Calculations with LDA in VASP are used to search 12 crystals that contain nitrogen for one with a mean nearest-neighbour distance of 1.9094 Å, within 0.0200 Å. Only one candidate is calculated at a time. For all candidates, the mean atomic mass is known in advance. The values are as follows.

<table>
<tr><th>candidate</th><th>structure</th><th>mean atomic mass (u)</th></tr>
<tr><td>AlGa2AsN4</td><td>P-4m2</td><td>37.17</td></tr>
<tr><td>Si2N2O</td><td>Cmc2_1</td><td>20.04</td></tr>
<tr><td>AlGa2In2N5</td><td>R3m</td><td>46.61</td></tr>
<tr><td>Ta2Nb2AsN3</td><td>C2</td><td>83.08</td></tr>
<tr><td>Ta2VN3</td><td>R32</td><td>75.81</td></tr>
<tr><td>Ge3N4</td><td>Fd-3m</td><td>39.13</td></tr>
<tr><td>Cs2Co3SN2</td><td>P6/mmm</td><td>62.84</td></tr>
<tr><td>Zr2Ti3N5</td><td>R-3m</td><td>39.61</td></tr>
<tr><td>BeSiN2</td><td>I-42d</td><td>16.28</td></tr>
<tr><td>Ga3AlN4</td><td>P-43m</td><td>36.52</td></tr>
<tr><td>HfTaAlN3</td><td>P3m1</td><td>71.41</td></tr>
<tr><td>Zn4Si3GeN8</td><td>P-4</td><td>33.15</td></tr>
</table>

The selection is guided by earlier results for crystals that contain nitrogen, in which a higher mean atomic mass mostly accompanies a larger mean nearest-neighbour distance.

1. The first candidate is AlGa2In2N5, and its mean nearest-neighbour distance is found to be 2.1456 Å.
2. This is too high, so a crystal with a lower mean atomic mass is taken next: BeSiN2, whose mean atomic mass is 16.28 u. It gives 1.7418 Å.
3. A straight line through the last two results puts the target at a mean atomic mass of about 28.87 u. Of the remaining candidates, Zn4Si3GeN8 comes nearest (33.15 u), and it gives 1.8170 Å.
4. Since the result falls short of the target, the next candidate should have a higher mean atomic mass. Zr2Ti3N5 is chosen (39.61 u), and 2.1419 Å is obtained.
5. The linear estimate from the last two results is a mean atomic mass of about 34.99 u. Since Ga3AlN4, at 36.52 u, is the closest candidate remaining, it is calculated next, giving 1.9015 Å.

This result is within the tolerance of the target, so the search among the crystals is complete.